The aim here is to find the pressure at which the lattice parameter c of RbScTi2O6 (I-42m) reaches 7.7503 Å within 0.0040 Å, using PET-MAD-S 1.6 calculations in UPET. Runs are available at 0, 2.5, 5 and 10 GPa and at no other settings, which means the setting in question can only be one of these.

The first run, at 0 GPa, gives 7.8265 Å. It is known that pressure usually shortens the lattice parameters. With the current value too high, this pointed the search toward 2.5 GPa, and the run there gave 7.8072 Å. Drawing a straight line through the two most recent points puts the target at roughly 9.9 GPa, and the run at 10 GPa, the nearest available setting, yields 7.7526 Å. The result is within the tolerance of the target, which concludes the search.